### Reaching a target maximum zone-centre phonon frequency without LO shift in C (single layer) by varying the biaxial strain in its plane

At which biaxial strain in its plane does the maximum zone-centre phonon frequency without LO shift of C (single layer) come to 1288.7 cm⁻¹, within 10.0 cm⁻¹? This is determined here by calculations with LCBOP, carried out in LAMMPS. Runs can be performed at 0, +0.8, +1.6 and +3.2 %, and at no settings in between.

At 0 %, the first calculation gives a value of 1526.2 cm⁻¹. The opening run sat at one end of the available settings, and the value it produced was too high. The remaining candidates all lie on one side, so +0.8 % comes next. Its result is 1464.1 cm⁻¹. From the last two runs, a linear estimate puts the target at about +3.06 %. The closest setting available is +3.2 %, and there the result is 1293.2 cm⁻¹. Since this falls within the tolerance, the search is finished.